Search over biaxial strain in the (001) plane for Sr2TiRuO6 (P4/mmm), target mean nearest-neighbour distance 2.1088 Å within 0.0008 Å, using PBEsol in VASP. Runs are possible only at 0, +0.8, +1.6 and +2.4 %.

The first setting, +2.4 %, gives 2.1134 Å. The value is too high. Since stretching a crystal usually moves its atoms apart, the next setting is +1.6 %, which gives 2.1093 Å. This lies within tolerance. No further runs are needed.